Choosing from crystals of space group Im-3m by density

Which of 13 crystals of space group Im-3m has a density of 17.608 g/cm³, within 0.500 g/cm³? I calculated the density for one candidate at a time, using MACE-MPA-0 in MACE 0.3.16. Below is the mean atomic mass of each candidate, which is already known.

```json
[
  {"candidate": "TiAl3Ru4", "mean atomic mass (u)": 66.64},
  {"candidate": "LaSc3Al4O12", "mean atomic mass (u)": 28.68},
  {"candidate": "Cs4GePb3Br12", "mean atomic mass (u)": 109.24},
  {"candidate": "Al7Pt3", "mean atomic mass (u)": 77.41},
  {"candidate": "NiCu7", "mean atomic mass (u)": 62.94},
  {"candidate": "Ga4Co", "mean atomic mass (u)": 67.56},
  {"candidate": "Fe7Co", "mean atomic mass (u)": 56.23},
  {"candidate": "Fe4Co3Pd", "mean atomic mass (u)": 63.32},
  {"candidate": "Mn3FeRu12", "mean atomic mass (u)": 89.59},
  {"candidate": "Ti3AlCo4", "mean atomic mass (u)": 50.79},
  {"candidate": "Ti3AlNi4", "mean atomic mass (u)": 50.67},
  {"candidate": "CoW7", "mean atomic mass (u)": 168.23},
  {"candidate": "NbW7", "mean atomic mass (u)": 172.47}
]
```

The choice of candidates rests on earlier results for crystals of space group Im-3m: those with a higher mean atomic mass mostly have a higher density.

1. TiAl3Ru4 comes first. The calculation gives 7.943 g/cm³.
2. The result is below the target, so I took CoW7, with a higher mean atomic mass of 168.23 u. It gives 17.964 g/cm³.

This crystal is the one being sought, so the search ends after two runs.